# A target volume per atom among crystals of three elements

Problem: which of 12 crystals of three elements has a volume per atom of 15.6 Å³, within 0.9 Å³? The volume per atom is calculated with PBE in VASP 6.6.1, one candidate at a time.

The table below gives the known mean atomic mass of each candidate.

```
candidate	mean atomic mass (u)
KAuO5 (Ibam)	45.15
CrNi6Mo (Pmm2)	62.51
ScSiGe (I-4m2)	48.56
Si5Sn3C4 (Pm)	45.38
VSiC2 (P3m1)	25.76
Nb2WO8 (Cmmm)	45.24
Al3B5As8 (Pm)	45.90
ZrGeO4 (Pmn2_1)	37.98
Na3CuI4 (P-43m)	80.01
Li3SbTe4 (Pmm2)	81.62
Al5Fe2Ge5 (Cmcm)	50.81
TaBiS5 (Pm)	78.60
```

For crystals of three elements, earlier results indicate that the volume per atom is mostly larger where the mean atomic mass is higher. The choice of candidates follows this trend. Nb2WO8 is calculated first and gives 12.1 Å³. To raise the result, Al5Fe2Ge5 is taken next, with a higher mean atomic mass of 50.81 u. It gives 16.1 Å³. This crystal meets the target 15.6 Å³ within the tolerance, so it is the one sought. The search ends after two runs.